The maximum zone-centre phonon frequency without LO shift of CaFe2As2 (I4/mmm) should come to 325 cm⁻¹, within 1 cm⁻¹. The biaxial strain in the (110) plane that achieves this is sought with PET-OMat-S in UPET 0.3.1. The available settings are -2.4, -1.6, -0.8 and 0 %, and nothing in between can be run.

At -2.4 %, the first result is 327 cm⁻¹.

Already at an end of the range, the first run gave a value that is too high. That leaves settings on one side only. Next is -0.8 %, which gives 315 cm⁻¹.

Between -2.4 % and -0.8 % the value crosses the target. A run at -1.6 %, which lies between, gives 321 cm⁻¹.

With -2.4 % and -1.6 % adjacent and the target of 325 cm⁻¹ between their results, the search can go no further. Each misses the tolerance. The closer one is -2.4 %, giving 327 cm⁻¹. A line through both results meets the target at about -2.13 %.